Finding the share of Ag replaced by Na that gives TaAg2SbO6 (R-3) the wanted lattice parameter c

We look for the share of Ag replaced by Na that gives TaAg2SbO6 (R-3) a lattice parameter c of 13.69 Å, within 0.01 Å. Each run is a SevenNet-0 calculation in SevenNet. You can run the calculation at 0, 25, 50, 75 and 100 %, but at no other setting.

Run 1 is at 100 %. We get 13.64 Å. The result of the first run, at an end setting, is too low. This leaves settings on one side only. So 50 % is the next choice. It gives 13.74 Å. A straight line through the last two points crosses the target near 75 %. The closest setting we can run is 75 %. It gives 13.69 Å. This is within the tolerance, so the search ends.